At which biaxial strain in the (010) plane does the mean nearest-neighbour distance of NbMo3S8 (Pmm2) come to 2.401 Å, within 0.002 Å? We answer this with r2SCAN+D3(BJ) runs in VASP. We can run the calculations only at -2.4, -1.2, 0, +1.2 and +2.4 %.

First run at +2.4 %: 2.427 Å. So far the value is too high, and stretching a crystal usually moves its atoms apart. This points to +1.2 % as the next setting. It gives 2.418 Å.

From the last two runs a straight line gives roughly −1.1 %. We take −1.2 % as the nearest setting. Result: 2.402 Å. The value is close enough to 2.401 Å, so the search closes after three runs.